The task is to find which of 14 crystals of four elements has a mean nearest-neighbour distance of 1.80 Å, within 0.03 Å. For this, the mean nearest-neighbour distance of one candidate after another is calculated with MACE-MPA-0, using MACE 0.3.16. The table below gives the known mean atomic mass of all candidates.

```
candidate    structure  mean atomic mass (u)
HfTi4Cr2N7         R3m                  40.9
ZnCdSeS           Pmm2                  72.2
Mg2ZnCdO4         R-3m                  36.3
TaFePb2O6         Pmna                  74.7
Si4GePbN8           Pm                  36.0
PbSb2As2O9      I4/mmm                  53.2
CaOsSeO2        P4/mmm                  68.3
Co3Pd3Si2Ge         Pm                  69.4
HfWGe2O8          Cmm2                  53.0
HfTiPb2O6          R3m                  73.7
Si2GeSn3N8          Pm                  42.6
Lu2ScTaO7         Ama2                  62.5
Al7Rh3WMo         P312                  64.8
AlIn4SbP4           Cm                  73.2
```

For crystals of four elements, the mean atomic mass and the mean nearest-neighbour distance have mostly risen together in earlier results: a higher mean atomic mass went with a larger mean nearest-neighbour distance. The next candidate is chosen on this basis.

To begin with, the mean nearest-neighbour distance of TaFePb2O6 is calculated. It is 2.13 Å. The value is too high. The next candidate is therefore PbSb2As2O9, whose mean atomic mass of 53.2 u is lower, and 2.01 Å is found for it. This result is too high, so a crystal with a lower mean atomic mass is chosen next: Si2GeSn3N8, whose mean atomic mass is 42.6 u. It gives 1.85 Å. A linear estimate from the last two results gives a mean atomic mass of about 39.3 u for the target. Among those left, HfTi4Cr2N7 is nearest with 40.9 u. It gives 2.11 Å. With HfTi4Cr2N7, the search has moved away from the target, contrary to the rule of thumb. Mean atomic mass is thus only a rough guide, and further candidates are tried. A lower mean atomic mass should bring the value down, so Si4GePbN8 is chosen, with 36.0 u. Its result is 1.78 Å. Since the result is close enough to the target, 1.80 Å, this crystal is taken as the answer.